Which of 8 crystals of space group C2/m has an effective hole mass of 3.126 mₑ, within 0.090 mₑ? To answer this, the effective hole mass is calculated for one candidate at a time with LDA in CP2K.

For each candidate, the band gap is known from earlier calculations and is given here.

| candidate | band gap (eV) |
|---|---|
| ZrGe3O8 | 2.128 |
| AlGaO3 | 3.462 |
| V2ZnO6 | 2.008 |
| Ge3PbO8 | 0.757 |
| Y6ScInN8 | 0.381 |
| In2Ge2O7 | 2.096 |
| AlPN2 | 1.123 |
| ZnGe2O3 | 1.938 |

Among crystals of space group C2/m, a larger band gap has mostly gone with a larger effective hole mass in earlier results. The choice of candidate follows this.

As a starting point, AlPN2 is calculated, giving an effective hole mass of 0.961 mₑ.

This is too low, so a crystal with a larger band gap comes next: AlGaO3, whose band gap is 3.462 eV. It gives 3.962 mₑ.

This is too high, so a crystal with a smaller band gap comes next: ZrGe3O8, whose band gap is 2.128 eV. It gives 1.530 mₑ.

The search ended without a match. Based on the results gathered and the rule that guided the search, the wanted crystal was expected to have a band gap between 2.128 eV and 3.462 eV, yet none of the untried candidates fell within that range. The closest result was that of AlGaO3, at 3.962 mₑ.